### Finding the pressure that gives K3ICl2 (P-6m2) a chosen effective hole mass

For K3ICl2 (P-6m2), we look for the pressure that gives an effective hole mass of 0.696 mₑ, to within 0.010 mₑ. Each run is a PBEsol calculation in ABINIT. We did not relax the structures with the same method: that step had already been done with LDA. Only the settings 0, 2, 4, 6 and 8 GPa are open to calculation, and no values in between can be tried.

The search opens with a run at 0 GPa, which gives 0.966 mₑ. An extreme setting was used first, and it produced a value above what we want. The search can only go one way from there. The next run, with 4 GPa, gives 0.790 mₑ.

A straight line through the last two runs reaches the target at about 6.1 GPa. The nearest setting available is 6 GPa, which gives 0.735 mₑ. The last two points, joined by a straight line, reach the target at about 7.4 GPa. At 8 GPa, the nearest setting, the result is 0.690 mₑ. That is close enough to the target of 0.696 mₑ, so we stop.